### Adjustment of the volume per atom of Ba4As2O (I4/mmm) by variation of the biaxial strain in the (100) plane

The question is at which biaxial strain in the (100) plane the volume per atom of Ba4As2O (I4/mmm) reaches 32.1 Å³, within 0.1 Å³. It is answered by PBEsol+D3 calculations in SIESTA 5.4.2. Only the settings 0, +0.8, +1.6 and +2.4 % can be used for the runs.

First, 0 % is tried. This gives 31.7 Å³.

It is known that stretching a crystal usually gives it more volume. With the current value too low, the search was therefore moved to +0.8 %, which gave 32.1 Å³. The target of 32.1 Å³ is reached within the tolerance. No further settings were tried.